Uniaxial stress of Pb2TeS (P4/mmm) as a function of strain along [100] under uniaxial stress

The question is this. At what strain along [100] under uniaxial stress does the uniaxial stress of Pb2TeS (P4/mmm) reach -0.857 GPa, within 0.080 GPa? We answer it with LAK calculations in VASP. We can only run the calculations at -1.5, -0.75, +0.75 and +1.5 %.

Run one, at +0.75 %, returns 0.414 GPa. The current value is too high. It is known that more stretching needs more tensile stress. This points towards -1.5 %, which gives -0.846 GPa. The target is met, so the search finishes.